**Screening crystals of space group P3m1 by maximum zone-centre phonon frequency without LO shift**

The question is which of 16 crystals of space group P3m1 has a maximum zone-centre phonon frequency without LO shift of 538 cm⁻¹, within 30 cm⁻¹. We calculate the maximum zone-centre phonon frequency without LO shift one candidate at a time, with PBEsol in Quantum ESPRESSO 7.5.

The table below gives the volume per atom of the candidates, as found in earlier calculations.

```
candidate   volume per atom (Å³)
GaBPN                      11.71
AlWN2                      11.03
YAlO3                      11.86
MgZnCdTe3                  31.79
ZnBeCdTe3                  27.96
ZnCdSe2                    25.20
YInO3                      12.77
SiC3                        8.05
CaZn2O3                    13.43
YInN2                      16.47
In3SbAsP                   29.23
MgZn3O4                    11.81
AlPbP                      25.28
Zn3CdTe4                   29.47
Al2Sb2AsP3                 24.96
TaNbC                      13.70
```

Among crystals of space group P3m1, a larger volume per atom has mostly gone with a lower maximum zone-centre phonon frequency without LO shift in earlier results. We use this to decide which candidate to try. We start with AlWN2, which gives 772 cm⁻¹. The result exceeds the target. Next comes YInN2, with a larger volume per atom of 16.47 Å³, and it gives 523 cm⁻¹. So this is the crystal in question, and no further candidates need to be checked.